Which biaxial strain in the (001) plane brings the band gap of Ba2LaAg5S6 (C2/m) to 1.322 eV, give or take 0.010 eV? The answer comes from PBEsol calculations in SIESTA. No values are stored for settings other than -2.4, -1.2, 0, +1.2 and +2.4 %.

A first calculation at 0 % yields 1.185 eV. This is too low, and one run does not show which way to go, so a second run follows at -2.4 %. It gives 1.065 eV.

Drawing a straight line through the last two results puts the target near +2.7 %. The closest setting on offer, +2.4 %, gives 1.329 eV. That result is close enough to 1.322 eV, and the search stops after three runs.

Below is a record of each run described so far, listed in the order in which it was carried out.

```
strain (%)  band gap (eV)
0                   1.185
-2.4                1.065
2.4                 1.329
```